### Finding the strain along [0001] under uniaxial stress that gives GaN (wurtzite) a target band gap

The target here is a band gap of 1.832 eV for GaN (wurtzite), accepted within 0.010 eV. Runs at different values of the strain along [0001] under uniaxial stress are calculated with LDA in CP2K until one meets it. No run can be made at settings other than -1.6, -0.8, 0, +0.8 and +1.6 %.

The first run, at 0 %, gives 1.974 eV. The value so far is too high, but one run gives no direction. A second run at +0.8 % gives 1.903 eV. A linear estimate from the last two results places the target near +1.60 %. The next run is therefore at +1.6 %, the closest setting available, and it gives 1.828 eV. The search is complete after three runs, because this value is within the tolerance.